Exercise: setting the band gap of PbSeO3 (single layer) by changing the biaxial strain in its plane

The goal is to find the biaxial strain in its plane that brings the band gap of PbSeO3 (single layer) to 4.04 eV, with a tolerance of 0.01 eV. Each run is an r2SCAN+SOC calculation in the unnamed plane-wave code. Keep in mind that runs exist for -1.5, 0, +1.5 and +3 % only.

Our first run is at +1.5 %. The result is 3.89 eV. That is too low. One run does not show which way to go, so the second run is at -1.5 %. It gives 4.04 eV. That is close enough to the target of 4.04 eV, and we stop after two runs.